**Tuning the mean nearest-neighbour distance of TiAl (WC type) by pressure**

Exercise: at which pressure does the mean nearest-neighbour distance of TiAl (WC type) reach 2.848 Å, within 0.004 Å? Calculations with RPBE in ABINIT answer this. Only the settings 0, 4, 8 and 12 GPa can be used for runs.

Run 1, at 0 GPa, gives 2.877 Å. With the value too high and given that pressure usually brings the atoms closer together, the search moves to 8 GPa. Result: 2.819 Å. A linear estimate gives about 4.0 GPa. The nearest setting that can be run is 4 GPa. It gives 2.846 Å. The result meets the target 2.848 Å within the tolerance, so no further run is needed.